Which share of Ni replaced by Pd gives FeNi3 (Cu3Au type) a maximum instantaneous d-shell moment of 2.826 μB within 0.020 μB? Runs with PBEsol+DMFT in w2dynamics 1.1.5 on the bands of Quantum ESPRESSO 7.5 answer this. The structures used had been relaxed with PBEsol. DMFT describes the paramagnet at 600 K. Of all settings, only 0, 16.7, 66.7, 83.3 and 100 % can be used for runs.

Starting at 0 %, the result is 2.747 μB. Since the first run, at an extreme setting, fell short, the remaining candidates all lie on one side. 16.7 % gives 2.828 μB. That matches 2.826 μB within tolerance, and the search stops here, after two runs.